A target density of states near the Fermi level among films with (11-20) faces that contain molybdenum

Using VASP 6.6.1 and PBEsol, the density of states near the Fermi level of 8 films with (11-20) faces that contain molybdenum is calculated one candidate at a time until a value of 1.242 states/eV per atom within 0.030 states/eV per atom is found. The mean nearest-neighbour distance of each candidate is known from earlier calculations and is listed below.

| candidate | crystal structure | film | mean nearest-neighbour distance (Å) |
|---|---|---|---|
| FeMo2(11-20) | CdI2 type | 4.3 Å | 2.499 |
| NbMoAs2(11-20) | P-6m2 | 7.9 Å | 2.513 |
| WMoB4(11-20) | R3m | 9.0 Å | 1.900 |
| RuMo(11-20) | WC type | 4.1 Å | 2.516 |
| MoAs(11-20) | P6_3/mmc | 5.0 Å | 2.449 |
| Co2NiMo2Si4(11-20) | P3m1 | 3.7 Å | 2.275 |
| HfMoN2(11-20) | P-6m2 | 10.8 Å | 2.045 |
| TiMoN2(11-20) | P-6m2 | 3.5 Å | 1.961 |

The choice is guided by earlier results for films with (11-20) faces that contain molybdenum, in which a larger mean nearest-neighbour distance mostly came with a higher density of states near the Fermi level.

The density of states near the Fermi level of Co2NiMo2Si4(11-20), taken first, comes out as 0.794 states/eV per atom.

A larger mean nearest-neighbour distance is sought because the last value is too low. The candidate NbMoAs2(11-20) (2.513 Å) is taken and gives 0.797 states/eV per atom.

As the last value lies below the target, RuMo(11-20), with a larger mean nearest-neighbour distance of 2.516 Å, follows. It yields 1.323 states/eV per atom.

The search is closed without a match. A mean nearest-neighbour distance between 2.513 Å and 2.516 Å is called for by the results and the search rule, but none of the untried candidates lies in that interval. The nearest value was found for RuMo(11-20) (1.323 states/eV per atom).